Question: which of the 12 point defects in crystals that contain lead has a defect formation energy of 3.92 eV, within 0.10 eV? The defect formation energy is calculated with PBEsol in Quantum ESPRESSO, one candidate at a time.

Outward shift of the neighbours of the candidates, from earlier calculations:

```
candidate  crystal structure                                             defect  mean outward shift of neighbours (Å)
WMoPb2O8                 I-4         Pb vacancy (site 1 of 2), cell of 23 atoms                                   0.2
PbTiO3                  P4mm         O vacancy (next to 1 Ti), cell of 29 atoms                                   0.4
NbAlPb2O6               Pmm2                       Pb vacancy, cell of 29 atoms                                   0.1
Pb5TeSe4                R-3m  Se-on-Pb antisite (site 1 of 3), cell of 30 atoms                                  -0.1
Pb2BrClF2               P4mm                        F vacancy, cell of 23 atoms                                   0.0
Pb3TeSe2                P2/m         Pb vacancy (site 4 of 4), cell of 23 atoms                                   0.0
ZrHfPb2O6                R3m         Pb vacancy (site 1 of 2), cell of 29 atoms                                   0.2
ZrTiPb2O6               P4mm         Pb vacancy (site 2 of 2), cell of 29 atoms                                   0.1
Ru4Pb4O13              F-43m                       Pb vacancy, cell of 41 atoms                                   0.0
Sc2SnPbO6                 R3         Sc vacancy (site 1 of 2), cell of 29 atoms                                   0.2
ZnPbO2                P4/nmm                Pb-on-Zn antisite, cell of 32 atoms                                   0.2
PbCl2               fluorite                       Cl vacancy, cell of 23 atoms                                   0.0
```

In earlier results for point defects in crystals that contain lead, the defect formation energy is mostly higher where the outward shift of the neighbours is larger. This is used to select among the candidates.

First candidate: the O vacancy in PbTiO3, with a defect formation energy of 4.96 eV.

The result exceeds the target. Next: the Pb vacancy in WMoPb2O8, whose outward shift of the neighbours is smaller (0.2 Å). Result: 5.20 eV.

The result for the Pb vacancy in WMoPb2O8 moved away from the target, against the rule of thumb. So outward shift of the neighbours is not all that counts. The search continues. Since the last result is too high, the next candidate has a smaller outward shift of the neighbours: the Pb vacancy in NbAlPb2O6, at 0.1 Å, giving 3.94 eV.

This meets the target of 3.92 eV, so the search ends with this crystal.